Finding the pressure at which Cu6Pt (R-3m) reaches a chosen lattice parameter a

Our question concerns Cu6Pt (R-3m): what pressure brings its lattice parameter a to 2.573 Å, give or take 0.004 Å? To find out, we run MEAM calculations in LAMMPS 22 Jul 2025. For this task, the runs have been set up at 0, 2.5, 5 and 10 GPa and at no other settings.

A first run at 0 GPa gives a value of 2.604 Å. Our current result is too high, and we know that pressure usually shortens the lattice parameters. This tells us which side of the range to search, and the next run, with 2.5 GPa, gives 2.593 Å. Fitting a straight line through the last two runs, we expect the target at about 7.0 GPa, so the next run is at 5 GPa, the nearest possible setting. It gives 2.583 Å. The result improved but did not reach the target, so we continue to 10 GPa, where the calculation gives 2.564 Å. Since 5 GPa and 10 GPa are neighbouring settings and neither of their results comes within the tolerance of the target, there is nothing left to try, even though the target of 2.573 Å lies between them. We therefore record 10 GPa, with 2.564 Å, as the closest setting, and note that linear interpolation puts the target at about 7.6 GPa.